## Screening crystals that contain gallium by mean nearest-neighbour distance

Goal: a mean nearest-neighbour distance of 1.82 Å, within 0.02 Å, among 11 crystals that contain gallium. The mean nearest-neighbour distance comes from PBE calculations in SIESTA 5.4.2, one candidate at a time. Each candidate's mean atomic mass is already available and appears in the table below.

| candidate | structure | mean atomic mass (u) |
|---|---|---|
| RbGa3C5 | Amm2 | 39 |
| ScGaO3 | P6_3/mmc | 33 |
| Ga2In3BN6 | P3m1 | 48 |
| AlGaIn2N4 | Cm | 48 |
| GaIn3P4 | Amm2 | 67 |
| YGaN2 | R-3m | 47 |
| YGa2 | P6/mmm | 76 |
| Ga3InAs4 | Pm | 78 |
| Al3GaSb3P | Cm | 68 |
| BaGaSnH | P3m1 | 82 |
| AlGa4InAs6 | Cm | 73 |

For crystals that contain gallium, earlier results suggest that a higher mean atomic mass mostly goes with a larger mean nearest-neighbour distance, and the choice of candidates follows this.

First candidate: Ga3InAs4, with a mean nearest-neighbour distance of 2.53 Å. The result is above the target. I turn to a crystal with a lower mean atomic mass, RbGa3C5 (39 u), which gives 1.82 Å. That matches the target of 1.82 Å, and the search stops after two runs.